**Screening crystals that contain platinum for a given maximum atomic spin moment**

Using PBE+U in VASP 6.6.1, we calculate the maximum atomic spin moment of 13 crystals that contain platinum one by one until a value of 2.78 μB, within 0.20 μB, is found. Earlier calculations give the volume per atom for every candidate, as listed in the following table.

| candidate | structure | volume per atom (Å³) |
|---|---|---|
| Sr6Cr5PtO18 | P3m1 | 12.45 |
| GdMg2Cd2Pt | P-62m | 21.98 |
| Gd2Al3Pt6 | R-3c | 18.45 |
| LiNiPtF6 | P4_2nm | 11.92 |
| GdPtGe | Pnma | 20.19 |
| EuPt4Sn4 | P6_3/mmc | 22.64 |
| VFePt2O6 | C2/c | 11.55 |
| EuCu12Pt | Fm-3c | 14.57 |
| Gd2In8Pt | P4/mmm | 24.71 |
| Gd3Pt4Ge4 | I-43m | 21.13 |
| Gd3Pt4Ge6 | P2_1/m | 19.67 |
| GdGaIn5Pt3 | Pmmn | 21.70 |
| Eu6Ga4Pt13 | Im-3m | 20.14 |

For crystals that contain platinum, earlier results indicate that the maximum atomic spin moment is mostly larger where the volume per atom is larger. This trend guides the search.

The first candidate is LiNiPtF6, with a calculated maximum atomic spin moment of 1.83 μB. The value is too low. We therefore turn to Sr6Cr5PtO18, whose volume per atom is larger at 12.45 Å³, and obtain 2.83 μB. The search is thus complete after two runs, with this crystal as the result.